For BP (zinc blende), the share of B replaced by Al is sought at which the Poisson's ratio amounts to 0.2149, with a tolerance of 0.0070. Calculations with revPBE+D3 in GPAW 26.7.0 serve to find it. The settings open to calculation are restricted to 0, 25, 50, 75 and 100 %.

A first calculation is made at 75 %, giving 0.2479. The result lies above the target, and one run does not indicate the direction of change. A second run is therefore made at 25 %, giving 0.1851.

If the last two runs are joined by a straight line, the target is reached at about 49 %. The nearest setting that can be used is 50 %, where the value is 0.2187. Since this falls within the tolerance, the search is complete, three runs having been made.